Using PBEsol in VASP 6.6.1, we look for the share of Rh replaced by Pt at which Rh (fcc) reaches a volume per atom of 14.53 Å³, allowing 0.04 Å³ either way. The available settings are 0, 37.5, 62.5, 75 and 100 %, and no others can be run.

Starting at 37.5 %, we get 14.05 Å³. The value is too low, but one run does not show the direction. We try 75 % next and get 14.63 Å³. Since the target falls between 37.5 % and 75 %, the next run is at 62.5 %, in between. The result is 14.44 Å³. Neither 62.5 % nor 75 % gets within the tolerance, even though the target of 14.53 Å³ lies between their results and no other setting sits between them. 62.5 % comes closest with 14.44 Å³. Drawing a straight line between the two results gives about 68 % for the target.